At what share of Pt replaced by Zn does the lattice parameter c of Pt2Si (I4/mmm) reach 6.06 Å, to within 0.01 Å? This question is addressed here by calculations with r2SCAN in the unnamed code. The set of settings at which calculations were possible is limited to 0, 3.12, 6.25 and 12.5 %.

The starting point is 0 %, for which the calculation returns 5.96 Å. A value that is too low at an extreme setting leaves only one direction open. Accordingly, 6.25 % was examined next, and it gave 6.01 Å.

Drawing a straight line through the two most recent results suggests about 12.5 %. The run is therefore made at 12.5 %, the nearest available setting, and yields 6.06 Å. The target is thus reached within the tolerance, and the search ends here.